**Finding the biaxial strain in the (11-20) plane that gives AlGaIn2O6 (P-6m2) a set in-plane stress**

For AlGaIn2O6 (P-6m2), the biaxial strain in the (11-20) plane that gives an in-plane stress of -2.8 GPa, within 0.5 GPa, is sought with MACE-MPA-0 calculations in MACE. Only the settings -2, -1, +1 and +2 % are available for runs.

A first calculation at -2 % yields -5.0 GPa. So far the result is too low, and more stretching needs more tensile stress. The search therefore moves to +1 %: 2.5 GPa. The last two runs, joined by a straight line, point to about -1.1 %. -1 % is the closest available and gives -2.5 GPa. The result lies within tolerance, and the search is complete after three runs.